# The maximum gap near the Fermi level of point defects in crystals that contain tin and the search for a prescribed value

The following question is considered: which of 12 point defects in crystals that contain tin has a maximum gap near the Fermi level of 2.331 eV, within 0.100 eV? The maximum gap near the Fermi level is obtained with PBEsol in the unnamed plane-wave code, one candidate after another. From earlier calculations, the distance to the site's neighbours is known for each of the candidates. The table below gives these values.

```
candidate   crystal structure                             defect  mean distance to neighbours (Å)
CaSnO3                    R-3          S-doped, cell of 40 atoms                             2.51
MgSnAsP            I2_12_12_1         In-doped, cell of 32 atoms                             2.58
Si2SnO6                    C2         In-doped, cell of 36 atoms                             2.02
MgCdSiSnO6                 R3         Sb-doped, cell of 40 atoms                             2.30
Sr4SnO6                  R-3c         In-doped, cell of 44 atoms                             2.18
TiSiGeSnO8               Imm2          P-doped, cell of 36 atoms                             2.28
ZnAg2SnS4              Pmn2_1         As-doped, cell of 32 atoms                             2.51
HfSnO4                P-42_1m         In-doped, cell of 24 atoms                             2.15
GeSn2Se5S                   –  Bi-doped, sheet, cell of 27 atoms                             2.83
SnO2                 P4_2/mnm         Se-doped, cell of 24 atoms                             2.47
BeSnAs2                 I-42d         Ge-doped, cell of 32 atoms                             2.48
CdSnO3                   Pnma         Bi-doped, cell of 40 atoms                             2.18
```

In earlier results for point defects in crystals that contain tin, the maximum gap near the Fermi level mostly falls as the distance to the site's neighbours rises, a larger distance to the site's neighbours going with a smaller maximum gap near the Fermi level. This trend guides the selection. A value of 0.575 eV results for P-doped TiSiGeSnO8, the first candidate. This result is too low, so a crystal with a smaller distance to the site's neighbours is taken next: In-doped Si2SnO6, with a distance to the site's neighbours of 2.02 Å. It gives 3.210 eV. If the last two results are joined by a straight line, the target corresponds to a distance to the site's neighbours of about 2.11 Å. Among the remaining crystals, In-doped HfSnO4, at 2.15 Å, lies nearest. It yields 2.392 eV. The target of 2.331 eV is met within the tolerance, and the search among the crystals ends here.